## Which of the crystals of three elements has the wanted minimum optical phonon frequency

Find which of 12 crystals of three elements has a minimum optical phonon frequency within 6.00 cm⁻¹ of 39.70 cm⁻¹. Each candidate is calculated in turn, using PET-OMat-S in UPET. The candidates and their bulk moduli, as found in earlier calculations, are given in the table.

| candidate | structure | bulk modulus (GPa) |
|---|---|---|
| Fe6RuGe | P4/mmm | 126.9 |
| Mg3CdTe4 | Cm | 34.6 |
| HfCoSi | half-Heusler | 144.1 |
| Rb2WO4 | spinel | 32.8 |
| TiNb6N7 | R-3m | 274.0 |
| BaLu2Zr | P-6m2 | 33.8 |
| CoNiRu2 | P-6m2 | 233.2 |
| MnRu3O8 | C2/m | 192.6 |
| Co2NiRu3 | Cmmm | 234.4 |
| LiFeF4 | Cmmm | 51.6 |
| CdRhGe3 | I4mm | 78.2 |
| LaScH4 | R-3m | 68.9 |

We are guided by earlier results for crystals of three elements: where the bulk modulus is higher, the minimum optical phonon frequency is mostly higher as well.

We begin with BaLu2Zr, which gives 17.86 cm⁻¹. Below target, so the next candidate has a higher bulk modulus. This is LaScH4, at 68.9 GPa, giving 117.70 cm⁻¹. The linear estimate for the bulk modulus is about 41.5 GPa. The nearest candidate left is Mg3CdTe4 (34.6 GPa), giving 34.45 cm⁻¹. That is close enough to the target, so this crystal is the answer.